Volume per atom of TiRu2W (P4/mmm) as a function of biaxial strain in the (001) plane

The biaxial strain in the (001) plane is sought at which the volume per atom of TiRu2W (P4/mmm) comes to 14.06 Å³, within 0.03 Å³. The volume per atom is calculated with MACE-MPA-0 in MACE. Only the settings -4.5, -3, -1.5 and 0 % are available for calculation.

First result, at 0 %, is 14.52 Å³. The value is too high. Given that stretching a crystal usually gives it more volume, the appropriate next setting is -1.5 %. The run with -1.5 % gives 14.28 Å³. By a straight line through the last two points, the target lies at about -2.9 %. Next run at -3 %, the nearest possible setting, gives 14.05 Å³. The target is 14.06 Å³, and this result is within the tolerance. Total: three runs.